### Which of the crystals that contain bismuth has the wanted transverse speed of sound

We seek, among 12 crystals that contain bismuth, one with a transverse speed of sound of 1.8 km/s (tolerance 0.1 km/s). Candidates are calculated one by one with PET-OMAD-S in UPET 0.3.1. The mean atomic mass, already known for each candidate, is listed below.

```
candidate          mean atomic mass (u)
ZnInBiTe (R3m)                      129
Tl3BiSe3 (R3m)                      151
Hg2BiSbAs2 (Pm)                     147
Zr2AlRh4Bi (R-3m)                   104
GaAuBi2 (P4/mmm)                    171
Ga3BiSbP (P3m1)                      95
Bi8Se3S (P3m1)                      162
Ga4CdBi4S (R3m)                     126
CsBi (P4/mmm)                       171
CuAuSnBi (P3m1)                     147
Ca3Bi2 (P-3m1)                      108
Li2NbBiO6 (R3)                       41
```

For crystals that contain bismuth, earlier results show the transverse speed of sound is mostly lower where the mean atomic mass is higher. That points the way. The first candidate is CsBi. Its transverse speed of sound comes out at 1.6 km/s. Too low. We therefore take Bi8Se3S, whose mean atomic mass is lower (162 u), and obtain 1.2 km/s. Bi8Se3S does not follow the rule of thumb: its result lies further from the target. Other factors besides the mean atomic mass matter, and we continue. Since the value falls short of the target, we choose a lower mean atomic mass: ZnInBiTe (129 u), which gives 1.6 km/s. The linear estimate for the mean atomic mass is about 112 u. The nearest candidate left is Ca3Bi2 (108 u), giving 1.6 km/s. Too low, so Ga3BiSbP is tried next, with its lower mean atomic mass of 95 u. Result: 2.0 km/s. Linearly, the target corresponds to a mean atomic mass of about 102 u. Among the remaining crystals, Zr2AlRh4Bi, with 104 u, is nearest. It gives 1.8 km/s. The target of 1.8 km/s is met by Zr2AlRh4Bi (1.8 km/s), after six runs.